# Finding the share of Pd replaced by Ni at which CuPd2Sn (Pmmm) has the required transverse speed of sound

This section looks for the share of Pd replaced by Ni at which the transverse speed of sound of CuPd2Sn (Pmmm) is 2.15 km/s, within 0.02 km/s. All runs use MACE-MPA-0 in MACE. The accessible settings are limited to 25, 62.5, 87.5 and 100 %, and no intermediate values can be run.

The search starts at 62.5 %, which gives 2.31 km/s. A second run at 25 % is needed, as the value is too high and one point does not show the direction. It gives 2.15 km/s. Here the result falls within the tolerance, which concludes the search.